# Finding the biaxial strain in the (010) plane that gives NbMo3C2N2 (Pm) its target volume per atom

At which biaxial strain in the (010) plane does the volume per atom of NbMo3C2N2 (Pm) hit 10.369 Å³, within 0.020 Å³? We find out by running r2SCAN calculations in VASP 6.6.1. For this study, runs are limited to -2.4, -1.6, -0.8 and 0 %, with nothing in between.

Our first run is at 0 %. It comes out at 10.471 Å³. So far the result is too high. We know that stretching a crystal usually gives it more volume, so that points to −0.8 % as the next setting. It gives 10.357 Å³.

That is inside the tolerance, so the search stops here after two runs. Exactly 10.369 Å³ would fall at about −0.716 %, going by interpolation between the runs.